# Effect of pressure on the mean nearest-neighbour distance of LiAlO2 (R-3m)

Target: a mean nearest-neighbour distance of 1.941 Å for LiAlO2 (R-3m), within 0.001 Å. Setting varied: pressure. Method: rSCAN in VASP 6.6.1. Keep in mind that the calculations are available at 0, 1.5, 3 and 4.5 GPa and at no other settings.

We start at 0 GPa. This gives 1.951 Å. At this point the result is too high. It is known that pressure usually brings the atoms closer together. Following that, the next run uses 1.5 GPa, and the value there is 1.946 Å.

From a linear estimate through the last two points, the target should be reached at roughly 3.0 GPa. Running at the nearest setting, 3 GPa, gives 1.941 Å. The target is met at 3 GPa, with 1.941 Å.